# Which share of Si replaced by Ge gives Si (diamond) the wanted transverse speed of sound

I looked for the share of Si replaced by Ge at which the transverse speed of sound of Si (diamond) comes to 3.677 km/s, within 0.080 km/s, using PET-OMAD-S in UPET. Runs are possible only at 0, 37.5, 50, 87.5 and 100 %.

The first setting is 0 %. The result is 4.671 km/s.
With the first run at the limit of the range giving a value that was too high, every remaining setting lies on one side of it. Next in line was 37.5 %, which gave 3.642 km/s.
This lies within the tolerance of the target, which ends the search.